This section looks for a mean nearest-neighbour distance of 2.9008 Å, to within 0.0300 Å, among 10 crystals that contain barium. The mean nearest-neighbour distance of each candidate is computed separately with PBEsol in GPAW.

For all candidates, the mean atomic mass is known in advance:

<table>
<tr><th>candidate</th><th>structure</th><th>mean atomic mass (u)</th></tr>
<tr><td>BaCuSnSe4</td><td>I4mm</td><td>90.8</td></tr>
<tr><td>BaSrMnWO6</td><td>F-43m</td><td>56.0</td></tr>
<tr><td>Ba2HfNbO6</td><td>P4/mmm</td><td>64.2</td></tr>
<tr><td>Ba2TiNbO6</td><td>Fm-3m</td><td>51.1</td></tr>
<tr><td>BaCdAsF</td><td>P4/nmm</td><td>85.9</td></tr>
<tr><td>BaGa4Sn</td><td>P3m1</td><td>89.2</td></tr>
<tr><td>BaMgSi</td><td>P4/nmm</td><td>63.2</td></tr>
<tr><td>BaPb3HF7</td><td>Amm2</td><td>74.4</td></tr>
<tr><td>BaSrIn2As2</td><td>Pm</td><td>100.7</td></tr>
<tr><td>BaCaMgTeO6</td><td>F-43m</td><td>42.5</td></tr>
</table>

For crystals that contain barium, earlier results indicate that the mean nearest-neighbour distance is mostly larger where the mean atomic mass is higher. The choice of candidates follows this.

1. We start with Ba2HfNbO6, which gives 2.2184 Å.
2. The value is too low, so we turn to BaCuSnSe4, whose mean atomic mass is higher at 90.8 u. Its result is 2.7462 Å.
3. A straight line through the last two results puts the target at a mean atomic mass of about 98.6 u. Of the remaining candidates, BaSrIn2As2 comes nearest (100.7 u) and gives 2.8897 Å.

With a result inside the tolerance, this is the crystal sought, found after three runs.